### Candidates from films that contain mercury with a target band gap

Candidates: 15 films that contain mercury. Target: a band gap of 0.830 eV, within 0.080 eV. Method r2SCAN, code VASP 6.6.1, one candidate per run.

Candidates and their mean nearest-neighbour distance, from prior calculations:

| candidate | crystal structure | film | mean nearest-neighbour distance (Å) |
|---|---|---|---|
| K4HgP2(11-20) | R-3m | 11.2 Å | 2.8514 |
| CdHgSeS(11-20) | R3m | 8.5 Å | 2.5205 |
| YHg(110) | CsCl type | 7.8 Å | 3.1796 |
| Mg4HgTe5(100) | I-4 | 20.4 Å | 2.7704 |
| CdHg4Te5(100) | I-4m2 | 4.6 Å | 2.7652 |
| LaHg2(11-20) | P6/mmm | 5.0 Å | 3.1631 |
| ZnHgS2(11-20) | R3m | 5.9 Å | 2.3275 |
| HgCdTe2(11-20) | P3m1 | 11.5 Å | 2.7976 |
| KHgS(001) | C2/m | 7.1 Å | 2.8338 |
| CdHg2Te3(11-20) | P3m1 | 9.2 Å | 2.7777 |
| Hg3Te2Se(100) | I-4m2 | 9.0 Å | 2.7007 |
| Zn5HgTe6(010) | Cm | 19.5 Å | 2.6401 |
| ZnHg4Te5(11-20) | R3m | 6.8 Å | 2.7400 |
| Cd2HgTe2Se(11-20) | P3m1 | 4.5 Å | 2.6825 |
| Zn4HgTe5(11-20) | R3m | 8.7 Å | 2.6221 |

Trend from earlier results, limited to films that contain mercury: larger mean nearest-neighbour distance, mostly smaller band gap. Candidates are picked accordingly. Starting with ZnHgS2(11-20) gives a band gap of 1.902 eV. The result exceeds the target. Next is a crystal with a larger mean nearest-neighbour distance, Hg3Te2Se(100) (2.7007 Å), which gives 0.793 eV. This crystal meets the criterion, so no further candidates are checked.